# Matching a target longitudinal speed of sound within crystals that contain manganese

Target: a longitudinal speed of sound of 4.86 km/s, within 0.06 km/s, among 12 crystals that contain manganese. Candidates are computed in turn with PET-OMat-S in UPET. Earlier calculations give the mean nearest-neighbour distance of each candidate:

```
candidate,mean nearest-neighbour distance (Å)
MnFeCo2 (I-4m2),2.4751
MnNiC2O6 (R-3),1.4712
YMnGa (P4/nmm),2.7102
MnCrBiP (P3m1),2.4983
LaMnCrGe2 (I-4m2),2.6369
Mn2Co5Pt3 (P3m1),2.4970
MnWSeS (P3m1),2.4725
Ti2MnPbO6 (R3),1.9737
Mn6FePtN2 (P4/mmm),2.0784
Sc4MnZnSe8 (F-43m),2.5702
MnNi2Sb (P4_2/mmc),2.5917
V2MnCdO7 (C2),1.8231
```

Since a larger mean nearest-neighbour distance has mostly meant a lower longitudinal speed of sound for crystals that contain manganese in earlier results, the next candidate is picked by its mean nearest-neighbour distance. V2MnCdO7 comes first. Its longitudinal speed of sound is 5.36 km/s. This is too high. The next candidate should have a larger mean nearest-neighbour distance. Mn6FePtN2, at 2.0784 Å, gives 4.43 km/s. The linear estimate from the last two results is a mean nearest-neighbour distance of about 1.9604 Å. The closest remaining candidate is Ti2MnPbO6, at 1.9737 Å: 5.26 km/s. Search closed without a match. The results so far and the search rule place the wanted crystal at a mean nearest-neighbour distance between 1.9737 Å and 2.0784 Å, but none of the untried candidates falls in that range. The closest result was that of Ti2MnPbO6, at 5.26 km/s.